For AlAu2 (I4/mmm), what pressure gives a change in volume per atom of −2.51 % within 0.30 %? Calculations with SevenNet-0, done in SevenNet 0.13.0, will tell us. Only a fixed set of settings is available for the runs, namely 4, 8, 12 and 16 GPa.

The first run, at 8 GPa, gives −5.00 %.

This is too low, and a single run does not tell us which way to go. So we make a second run, at 12 GPa, which gives −7.11 %.

From a linear estimate based on the last two runs, about 3.3 GPa should reach the target. The closest setting available is 4 GPa, giving −2.69 %.

This result meets the target within the tolerance, so we stopped the search at this point.